We search among 15 crystals that contain arsenic for one with a density of 2.7 g/cm³. A difference of 0.2 g/cm³ is allowed. Each candidate is calculated in turn with MACE-MPA-0 in MACE 0.3.16.

The mean atomic mass is already known for every candidate. The table lists it.

```
candidate              mean atomic mass (u)
In5Sb2As2P (Cm)                         100
Al3AsP2 (P3m1)                           36
In4BAsP4 (Imm2)                          67
Sc2Ga2As3N (I4/mmm)                      59
CsVAs2Te7 (C2)                          112
ZnRuAs2 (R3m)                            79
AlSb2AsP2 (I-4m2)                        68
Zn3As2O8 (C2/c)                          36
Al8AsP7 (Pmm2)                           32
Ga3AsP2 (Cc)                             58
PdGeAs (half-Heusler)                    85
Fe6Ni2AsP3 (Pm)                          52
ZnAs (Pbca)                              70
FeAs (NiAs type)                         65
Mg2Ge2AsP3 (C2)                          45
```

Earlier results for crystals that contain arsenic show a pattern. Those with a higher mean atomic mass mostly have a higher density. We use this to choose the next candidate.

Our first choice is ZnRuAs2. The calculated density is 6.0 g/cm³. This lies above the target. So we move to a lower mean atomic mass. Al8AsP7 has 32 u and gives 2.5 g/cm³. So this is the crystal we were looking for.